Using RPBE in Quantum ESPRESSO, we look through 15 crystals of two elements one by one for a density of 16.47 g/cm³, within 0.50 g/cm³. Below, each candidate is listed with its known mean atomic mass.

```
candidate    structure  mean atomic mass (u)
InSb       zinc blende                   118
NiCu            P4/mmm                    61
P2Te          P6_3/mmc                    63
HfNi2      cubic Laves                    99
Ta3Hg       Cu3Au type                   186
WP2           P6_3/mmc                    82
ZnPt3       Cu3Au type                   163
ZnTe       zinc blende                    96
CdO          rock salt                    64
Sb2O3            P-3m1                    58
CaPt2      cubic Laves                   143
ZrBe5           P6/mmm                    23
TiC          rock salt                    30
GaIr         CsCl type                   131
SiSn3             P3m1                    96
```

In earlier work on crystals of two elements, the density has generally been higher where the mean atomic mass is higher, so we pick candidates with that in mind. Starting with ZnTe, the result is 5.21 g/cm³. Since the value is too low, a crystal with a higher mean atomic mass comes next. That is Ta3Hg, at 186 u, and it yields 16.39 g/cm³. That makes this the crystal we were after, and the search is complete.